For AlN (wurtzite), the biaxial strain in the (0001) plane is sought at which the strain normal to the plane amounts to 0.666 %, with a tolerance of 0.100 %. Calculations with PBEsol in GPAW serve to find it. The settings open to calculation are restricted to -2, -1, +1 and +2 %.

The starting point is +1 %, for which -0.635 % is found.

The value obtained so far is too low. Since a crystal that is stretched in a plane usually gets thinner across it, the next run is made at -2 %, which gives 1.182 %.

A straight line drawn through the last two points meets the target at about -1.1 %. The next run is carried out at the nearest available setting, -1 %, with the result 0.606 %.

With this result the target of 0.666 % is reached within the tolerance, and the search is ended.